Calculations with PBEsol, run in VASP, were used to find the biaxial strain in the (001) plane that brings the density of TiNi (P4/nmm) to 6.708 g/cm³, allowing a deviation of 0.010 g/cm³. For this question the available runs cover 0, +1, +2 and +3 % only.

A first calculation at 0 % returns 6.752 g/cm³. So far the result is too high. It is known that stretching a crystal usually lowers its density, so +2 % is the natural next step, and it gives 6.608 g/cm³. Taking a straight line through the previous two runs, the target falls at about +0.6 %, and the closest setting that can be used, +1 %, produces 6.681 g/cm³. This search does not end in a match. The results for the neighbouring settings 0 % and +1 % lie on either side of the target of 6.708 g/cm³, each outside the tolerance. The nearer is +1 % at 6.681 g/cm³. By linear interpolation, the target corresponds to about +0.6 %.